Which of the crystals that contain tantalum has the wanted elastic constant C11

Among 12 crystals that contain tantalum, we look for an elastic constant C11 of 266.7 GPa, within 10.0 GPa. Calculations with PET-OMat-S+D3(BJ) in UPET test the candidates one after another. The mean nearest-neighbour distance of every candidate is known from earlier calculations. Here they are.

```
candidate       structure  mean nearest-neighbour distance (Å)
Li2TaSbO6              R3                                 1.97
TaNb2AsO10            P-4                                 1.79
TaNb2BiO10            P-4                                 1.90
TaInC2             P6_3mc                                 2.06
TaFeSb       half-Heusler                                 2.55
TaF5                 I4/m                                 1.91
TaVMo2O11             R3m                                 1.78
TaRuSb       half-Heusler                                 2.66
BaTa2Nb2O11          R-3m                                 1.94
TaGaC2             P6_3mc                                 2.03
LuTaO4               R-3m                                 2.10
TaVO4                R-3m                                 2.08
```

The choice is guided by earlier results. In crystals that contain tantalum, a larger mean nearest-neighbour distance mostly comes with a higher elastic constant C11.

We start with TaVMo2O11. The result is 151.8 GPa. The value is below the target. Next is TaGaC2, with a larger mean nearest-neighbour distance of 2.03 Å. It gives 263.3 GPa. It meets the tolerance. This crystal is the answer, found after two runs.